## Which of the crystals that contain phosphorus has the wanted band gap

The task is to find, among 10 crystals that contain phosphorus, a crystal whose band gap is 1.74 eV within 0.06 eV. Calculations with rSCAN in GPAW treat one candidate after another. Known from earlier work, the mean nearest-neighbour distance of each candidate is shown below.

| candidate | structure | mean nearest-neighbour distance (Å) |
|---|---|---|
| Al2AsP | R3m | 2.39 |
| GaP | NiAs type | 2.57 |
| GaIn2AsP2 | P3m1 | 2.48 |
| Ga2AsP | R3m | 2.39 |
| HfRhP | half-Heusler | 2.57 |
| In4As3P | Amm2 | 2.60 |
| AgPO3 | R3m | 1.69 |
| Al4As3P | Amm2 | 2.42 |
| GaBP2 | P-4m2 | 2.12 |
| In2AsP | R3m | 2.58 |

For crystals that contain phosphorus, previous calculations show a trend: as the mean nearest-neighbour distance rises, the band gap mostly falls. A larger mean nearest-neighbour distance therefore suggests a smaller band gap.

Starting with GaBP2, we obtain a band gap of 0.64 eV. Since the value falls short of the target, AgPO3 follows, with a smaller mean nearest-neighbour distance of 1.69 Å. It yields 1.75 eV. This crystal is therefore the one sought, and the search ends after two runs.